Here's a search for the pressure at which CsLaCl4 (R-3m) has a band gap of 4.36 eV (tolerance 0.01 eV). All runs are PBE, done in GPAW 26.7.0. For reference, the setup only allows runs at 0, 1.5, 3, 4.5 and 6 GPa.

The first run, at 4.5 GPa, gives 4.32 eV. That falls short of the target. To find the direction, the second run is at 1.5 GPa, giving 4.15 eV.

Since the step went the wrong way, I tried 6 GPa on the other side instead, which gives 4.39 eV. That's where the search stops, with no setting inside the tolerance. The target, 4.36 eV, lies between what 4.5 GPa and 6 GPa give, and those two are neighbours. 6 GPa is the closer of the pair at 4.39 eV, and linear interpolation puts the crossing near 5.4 GPa.